Which of the crystals of space group P-6m2 has the wanted volume per atom

The volume per atom is to be 22.5 Å³, within 0.7 Å³, for one of 11 crystals of space group P-6m2. Candidates are calculated singly with PBE, using VASP 6.6.1.

The mean atomic mass, already known for each candidate, is listed below.

\begin{tabular}{lr}
\hline
candidate & mean atomic mass (u) \\
\hline
YAl3F7 & 28 \\
NaAl2 & 26 \\
AlIn3N2 & 67 \\
SiGeS3 & 39 \\
GaSb5 & 113 \\
CoBrO & 52 \\
Hf3TiN4 & 80 \\
B5N & 11 \\
SrTlF3 & 70 \\
Ca2PbB & 75 \\
ZnO5 & 24 \\
\hline
\end{tabular}

For crystals of space group P-6m2, earlier results show the volume per atom is mostly larger where the mean atomic mass is higher. That points the way.

Candidate 1 is Ca2PbB, with a volume per atom of 28.6 Å³.

Since the value exceeds the target, we choose a lower mean atomic mass: CoBrO (52 u), which gives 17.2 Å³.

From the last two results, a straight line places the target at about 63 u in mean atomic mass. We take AlIn3N2 (67 u) and obtain 22.1 Å³.

That matches the target within the tolerance, and the search is complete after three runs.